### The mean nearest-neighbour distance of crystals that contain iron and the search for a wanted value

Which of 10 crystals that contain iron has a mean nearest-neighbour distance of 2.55 Å, within 0.01 Å? To answer this, PET-OMat-S calculations are run in UPET 0.3.1 on one candidate after another.

The following table gives the mean atomic mass of each candidate, which is known beforehand.

```
candidate     structure  mean atomic mass (u)
Fe3CoSe2S2           Pm                  56.1
LaFeAsO          P4/nmm                  71.4
Fe6Ru              C2/m                  62.3
FeMo3              R-3m                  85.9
FeCo2Si6          P-3m1                  38.0
V2AlFe3          P4/mmm                  49.4
VMnFe2Co2Si2      P-4m2                  49.0
Fe2Ni3Pt3          Pmmm                 109.1
FeCoPd             P3m1                  73.7
MnFeCo3Pd3         Amm2                  75.9
```

Earlier results suggest a useful rule for crystals that contain iron: where the mean atomic mass is higher, the mean nearest-neighbour distance is mostly larger as well. The search followed this rule in choosing candidates. As a starting point, FeMo3 is calculated, giving a mean nearest-neighbour distance of 2.67 Å. This is too high, so a crystal with a lower mean atomic mass is tried next: LaFeAsO, whose mean atomic mass is 71.4 u. It gives 2.32 Å. The last two results define a straight line that reaches the target at a mean atomic mass of about 80.9 u. Of the candidates not yet calculated, MnFeCo3Pd3 (75.9 u) is closest, and its result is 2.55 Å. This crystal therefore meets the target of 2.55 Å, and no further candidates need to be examined.